# Finding the strain along [0001] under uniaxial stress that gives Mg3ZnO4 (R-3m) a chosen minimum direct gap

Let's find the strain along [0001] under uniaxial stress at which the minimum direct gap of Mg3ZnO4 (R-3m) hits 3.06 eV, within 0.01 eV. We use FLEUR MaX-R8.1 with LDA (VWN) for each run. Before any of this, the structures had already been relaxed with PBE. Keep in mind that runs are possible only at -0.5, 0, +0.5 and +1 %, and at no other setting.

A first run at 0 % gives 3.09 eV. The value is above the target, and one point doesn't show us the direction. A second run at -0.5 % gives 3.13 eV. Putting a straight line through the last two results puts the target at roughly +0.37 %. The closest setting is +0.5 %, and there we get 3.05 eV. That is within the tolerance, and the search stops after three runs.